At which strain along [100] under uniaxial stress does LaPd2Ge2 (I4/mmm) reach a volume per atom of 19.14 Å³, within 0.01 Å³? We answer this with PBEsol calculations in GPAW 26.7.0. Runs can only be done at 0, +1, +2 and +3 %.

First, at 0 %: 18.99 Å³. So far the result is too low. Given that stretching a crystal usually gives it more volume, +1 % is the natural next step, and it gives 19.06 Å³.

A straight line through the last two runs reaches the target at about +2.1 %. The nearest available setting is +2 %, which gives 19.14 Å³. That is close enough to the target of 19.14 Å³, and the search stops here.